Looking for the right effective hole mass among crystals of two elements

We have 8 crystals of two elements and want the one with an effective hole mass of 1.3 mₑ, allowing 0.1 mₑ. The effective hole mass is calculated with PBE in SIESTA for one candidate at a time. The atomic positions and cell shapes were relaxed with r2SCAN first.

The table below lists the band gap for each candidate, taken from earlier calculations.

| candidate | band gap (eV) |
|---|---|
| InBr (Cmcm) | 1.081 |
| BaO2 (Pnma) | 3.588 |
| AgCl (rock salt) | 1.130 |
| AgBr (Cmcm) | 0.402 |
| NaCl (rock salt) | 5.313 |
| Nb2O5 (Pmmn) | 2.160 |
| TlBr (Cmcm) | 2.162 |
| NaBr (Cmcm) | 3.901 |

Among crystals of two elements, earlier results show the effective hole mass mostly rising with the band gap: a larger band gap usually means a larger effective hole mass. This guides the search. Our first run is for InBr, which gives 0.3 mₑ. The value is too low, so we choose NaBr, which has a larger band gap of 3.901 eV. The calculation gives 1.3 mₑ. That meets the target of 1.3 mₑ within the tolerance, so this is the crystal we wanted.